Target refractive index among crystals that contain germanium

Using r2SCAN in the unnamed plane-wave code, we look through 9 crystals that contain germanium one by one for a refractive index of 2.311, within 0.020. For the structures, we used geometries relaxed with PBEsol.

We already have the band gaps of all the candidates from earlier work:

```
candidate     structure  band gap (eV)
Li4Cd2GeSnS8         Pm          2.634
Ge2SnN4             R3m          1.392
Ge3N4             I-43d          2.354
SiGe4SnN8           R3m          2.034
Cs2GePbCl6        Fm-3m          1.546
Si3Ge3N8             Pm          3.810
Si3Ge3N8            P-6          3.737
MgGeN2             R-3m          3.009
Mg3Si2GeP3N3       P31m          1.972
```

Among crystals that contain germanium, a larger band gap has mostly gone with a lower refractive index in earlier results. We use this to choose the next candidate.

1. The first candidate is SiGe4SnN8, and its refractive index comes out as 2.503.
2. This is above the target, so we move to a crystal with a larger band gap, namely Li4Cd2GeSnS8 (2.634 eV), which gives 2.150.
3. The last two results, taken on a straight line, reach the target at a band gap of approximately 2.360 eV. The candidate closest to this value is Ge3N4 (2.354 eV), for which the result is 2.312.

The result meets the target of 2.311, so this is the crystal we wanted.